At which share of Ti replaced by Zr does Ti3VC2N2 (R-3m) reach a lattice parameter b of 3.0805 Å, within 0.0100 Å? PBE calculations in VASP 6.6.1 answer this. Runs are possible only at 0, 33.3, 50, 83.3 and 100 %.

At 50 %: 3.1221 Å.

Too high, so a probe at 33.3 % follows and gives 3.0799 Å.

This matches 3.0805 Å within the tolerance. The search ends after two runs.